For InGaZnO4 (R3m), the band gap depends on the strain along [0001] under uniaxial stress. Runs with LAK in VASP find the strain along [0001] under uniaxial stress that gives 2.07 eV, within 0.01 eV. The structures used here come from a relaxation with PBEsol. That step came first. The choice of setting is limited to -3.6, -2.4, -1.2 and 0 %.

At -2.4 %, the first run gives 2.04 eV.

The value so far is too low. A second run follows at 0 %, to see which way to go. Result: 1.95 eV.

A straight line through the last two runs reaches the target at about -3.2 %. The nearest available setting is -3.6 %. It gives 2.07 eV.

The result is close enough to the target. No further run is needed.